### Screening of crystals that contain phosphorus for a target minimum direct gap

Calculations with G0W0@PBE in VASP 6.6.1 are made, candidate by candidate, to find which of 14 crystals that contain phosphorus reaches a minimum direct gap of 2.52 eV within 0.06 eV. The crystal structures had been relaxed beforehand with PBEsol.

The table below lists the known mean atomic mass of each candidate.

```
candidate	structure	mean atomic mass (u)
ZnHgPI	Pmm2	106.0
AlInP2	Cm	50.9
Ga4AsP3	Amm2	55.8
CaLiP	P-62m	26.0
In2BP3	I-4m2	55.6
Al2GaAsP2	I-4m2	43.4
Al2GaAsP2	Imm2	43.4
Ga2SbP	P-4m2	73.0
AlIn3P4	P3m1	61.9
AlBP2	P-4m2	24.9
Ba2PCl	R-3m	85.3
AlGaSbP	R3m	62.4
Al3GaAs3P	Pm	50.8
GaIn3P4	Pmm2	67.3
```

For crystals that contain phosphorus, earlier results indicate that the minimum direct gap is mostly smaller where the mean atomic mass is higher. Candidates are chosen accordingly. The first candidate is Al3GaAs3P, with a calculated minimum direct gap of 2.09 eV. A lower mean atomic mass is sought because the last value is too low. The candidate Al2GaAsP2 (I-4m2) (43.4 u) is taken and gives 2.48 eV. The search is concluded after two runs. The candidate Al2GaAsP2 (I-4m2) gives 2.48 eV, which meets the target of 2.52 eV.